We look for the pressure at which Ni3PtSi3Ge (Pm) has a lattice parameter a of 5.179 Å (to within 0.003 Å), using PBEsol in VASP. Runs can be performed at 0, 3, 6 and 9 GPa, but not at any intermediate setting.

The first calculation, at 0 GPa, yields 5.246 Å.

Because pressure usually shortens the lattice parameters, a value that is too high points toward 3 GPa. That run gives 5.222 Å.

By a linear estimate the target lies near 8.4 GPa. The nearest setting we can use is 9 GPa, which gives 5.177 Å.

This lies within the tolerance, which completes the search.